The aim was to find the strain along [100] under uniaxial stress at which the mean nearest-neighbour distance of AlH3 (Pnnm) reached 1.7083 Å, within 0.0006 Å. Each run was a PBEsol calculation in VASP. Only -1, 0, +1 and +2 % were available as settings for the runs.

A first run was made at 0 %, giving 1.7123 Å.
At this point the result was too high. It is known that stretching a crystal usually moves its atoms apart, so the search moved to -1 %. This gave 1.7080 Å.
This met the target within the tolerance. In all, two runs were made.